Search over biaxial strain in the (0001) plane for a set mean nearest-neighbour distance of SiGe5N8 (R-3m)

The question is which biaxial strain in the (0001) plane brings the mean nearest-neighbour distance of SiGe5N8 (R-3m) to 1.928 Å, within 0.003 Å. Calculations with PET-OMat-S+D3(BJ) in UPET 0.3.1 answer it. Runs are possible only at -3, -1.5, 0, +1.5 and +3 %.

Run one is at 0 %. It gives 1.909 Å. The value so far is too low. It is known that stretching a crystal usually moves its atoms apart. This points to +3 %. The run there gave 1.940 Å. A straight line through the last two runs reaches the target near +1.8 %. The nearest available setting is +1.5 %. It gives 1.927 Å. This meets the target of 1.928 Å within the tolerance. The search stops after three runs.